### Finding the pressure that gives Ta2O5 (Cmmm) a wanted lattice parameter c

Question: what pressure gives Ta2O5 (Cmmm) a lattice parameter c of 3.836 Å, within 0.001 Å? Runs at several settings with LDA in Quantum ESPRESSO answer it. Possible runs are restricted to the settings 0, 1.5, 3, 4.5 and 6 GPa.

Starting at 3 GPa, the value comes out as 3.830 Å.

So far the result is too low. From physics we know that pressure usually shortens the lattice parameters. Following that, the next run is at 1.5 GPa, which gives 3.836 Å.

That is close enough to the target 3.836 Å, and the search ends after two runs.